### Search over biaxial strain in its plane for a given minimum direct gap of InS (single layer)

Task: set the biaxial strain in its plane so that the minimum direct gap of InS (single layer) is 2.152 eV, within 0.008 eV. Method: PBE. Program: Quantum ESPRESSO. Only the settings -1, -0.5, 0, +0.5 and +1 % can be computed.

The search starts at 0 %. The result is 2.089 eV.

Too low. With one run, the way to go is unclear. The second run, at −0.5 %, gives 2.129 eV.

A linear estimate from the last two runs gives about −0.79 %. The run is made at −1 %, the nearest setting. Result: 2.169 eV.

The search ends without a match. The target 2.152 eV lies between the results for −1 % and −0.5 %. These are neighbouring settings. Both results miss the tolerance. Setting −1 % comes closest, at 2.169 eV. Linear interpolation gives about −0.79 %.

The runs are collected in the table below. The order is that of execution.

```
strain (%),minimum direct gap (eV)
0,2.089
-0.5,2.129
-1,2.169
```